# Candidates among films that contain carbon for a wanted electron affinity

The target was an electron affinity of 2.05 eV, within 0.10 eV. The candidates were 12 films that contain carbon. I calculated one at a time, with LDA in CP2K.

Below is what earlier calculations give for the band gap of each candidate.

| candidate | crystal structure | film | band gap (eV) |
|---|---|---|---|
| Al2CS(11-20) | R3m | 6.9 Å | 1.1 |
| Mg2C(111) | antifluorite | 12.5 Å | 1.0 |
| GeSn2C(11-20) | R3m | 3.9 Å | 0.5 |
| Si3Ge2C(11-20) | P3m1 | 3.6 Å | 0.6 |
| RbC2N3(100) | – | 9 Å, N at the surface | 4.3 |
| Si5SnC6(10-10) | P31m | 9.5 Å | 1.7 |
| SiGePbC(11-20) | P3m1 | 3.8 Å | 0.8 |
| SiC(10-10) | wurtzite | 8.0 Å, H-capped | 2.9 |
| Si2Ge2SnC(100) | Imm2 | 3.6 Å | 0.9 |
| RbAsC2N2(100) | – | 9 Å, As at the surface | 2.4 |
| CdCN2(10-10) | R-3m | 6.1 Å | 0.6 |
| RbPC2N2(100) | – | 9 Å, P at the surface | 2.9 |

For films that contain carbon, earlier results show a clear trend. A larger band gap usually means a smaller electron affinity. So I picked candidates with that in mind. First up was Si3Ge2C(11-20). The result was 4.43 eV. The result was above the target. So I went to a larger band gap and chose SiC(10-10) (2.9 eV). That gave 2.03 eV. This one fits, so I stopped here.